The aim is to find the pressure at which InTlSe2 (I4/mcm) has a density of 7.32 g/cm³, to within 0.06 g/cm³. I use PET-OMAD-S in UPET 0.3.1. Available settings: 0, 1.5, 3, 4.5 and 6 GPa. Calculations at other settings are not possible.

Run one, at 1.5 GPa: 7.65 g/cm³.

So far the result is too high. Because pressure raises the density, the next run used 0 GPa. It gives 7.30 g/cm³. This meets the target within the tolerance, which ends the search after two runs.